One candidate at a time, the mean nearest-neighbour distance of 10 crystals that contain antimony is calculated with MACE-MPA-0 in MACE until one comes to 2.565 Å within 0.040 Å. The table gives the known mean atomic mass for every candidate.

\begin{tabular}{lrr}
\hline
candidate & structure & mean atomic mass (u) \\
\hline
GaInSbP & Pmm2 & 84 \\
LiLa2NiSb4 & P-4m2 & 104 \\
In8Sb3As3P2 & P3m1 & 98 \\
AlSbAsN & P3m1 & 59 \\
AlGa7Sb6N2 & R3m & 80 \\
Al3InSb2As2 & Amm2 & 74 \\
CeAuSb2 & P4/nmm & 145 \\
Al3SbAs2 & Imm2 & 59 \\
AuSb3 & I4/mmm & 141 \\
NbSbO4 & P2\_1/c & 46 \\
\hline
\end{tabular}

Earlier results suggest that, within crystals that contain antimony, the mean nearest-neighbour distance is mostly larger where the mean atomic mass is higher. This informs the next choice. The first candidate is Al3SbAs2, with a mean nearest-neighbour distance of 2.503 Å. Below target. Next is Al3InSb2As2, whose mean atomic mass is higher, at 74 u. It returns 2.574 Å. This crystal is the one sought, and the search ends.